Calculations with PBE in VASP are used to find at which pressure the mean nearest-neighbour distance of PbSb2O6 (R-3m) comes to 2.0638 Å, within 0.0010 Å. Calculations can be done at 0, 1.5, 3 and 4.5 GPa only.

At 3 GPa, the first run gives 2.0565 Å. The value so far is too low. Since pressure usually brings the atoms closer together, the next setting is 1.5 GPa. It gives 2.0612 Å.

A straight line through the last two runs reaches the target at about 0.7 GPa. The nearest available setting is 0 GPa. It gives 2.0661 Å. The target of 2.0638 Å lies between the results for 0 GPa and 1.5 GPa, which are neighbouring settings. Neither result is within the tolerance. The closest is 0 GPa, with 2.0661 Å. A straight line between the two results reaches the target at about 0.7 GPa.